Which of 13 crystals of space group P-3m1 has a volume per atom of 11.5 Å³ within 0.6 Å³? Volume per atom is calculated one candidate at a time with MACE-MPA-0 in MACE 0.3.16. The candidates with their known mean atomic mass:

| candidate | mean atomic mass (u) |
|---|---|
| Mg3Te2S | 60 |
| VMoN2 | 44 |
| Hf3SnPb2O9 | 81 |
| NaLiSn4O6 | 50 |
| Cr2WMoN4 | 55 |
| PtSn3Te8 | 131 |
| LaIn2BiO6 | 67 |
| GaInFe2O6 | 39 |
| FeCo3 | 58 |
| Cu5Pt | 85 |
| NiRh2 | 88 |
| Zr2HfS6 | 61 |
| CoCu2Pd3Sn6 | 101 |

In earlier results for crystals of space group P-3m1, mean atomic masses and volumes per atom mostly rise together: a higher mean atomic mass usually means a larger volume per atom. This guides the choice.

First candidate: PtSn3Te8, 29.8 Å³. Above the target, so a lower mean atomic mass is tried next. NaLiSn4O6, at 50 u, gives 16.8 Å³. The result is too high, which points to a lower mean atomic mass. The next candidate is therefore GaInFe2O6, with a mean atomic mass of 39 u, and it gives 11.7 Å³. Close enough to 11.5 Å³, so this is the crystal sought.